We look for a crystal with a transverse speed of sound of 1.832 km/s, give or take 0.070 km/s, among 8 crystals that contain lead. The transverse speed of sound is computed for one candidate after another, with PBEsol in Quantum ESPRESSO. For each candidate, the volume per atom from earlier calculations is as follows.

```
candidate  structure  volume per atom (Å³)
Sc3PbC         Pm-3m                  18.3
Y3PbC          Pm-3m                  22.9
PbAs2O6        P-31m                  12.7
La3PbC         Pm-3m                  27.7
SiGe2PbO8       Cmmm                  10.0
CsPbBrCl2     P4/mmm                  37.1
BaPb3Se4       Pm-3m                  30.2
Pb4TeS3        Pm-3m                  27.7
```

Past results for crystals that contain lead point the way: a larger volume per atom has mostly come with a lower transverse speed of sound, and the choice follows from that.

Our first calculation is for SiGe2PbO8 and gives 3.919 km/s. The result is too high, so the next volume per atom should be larger. BaPb3Se4 has 30.2 Å³. It gives 1.835 km/s. With that, the crystal we were after is found, after two runs.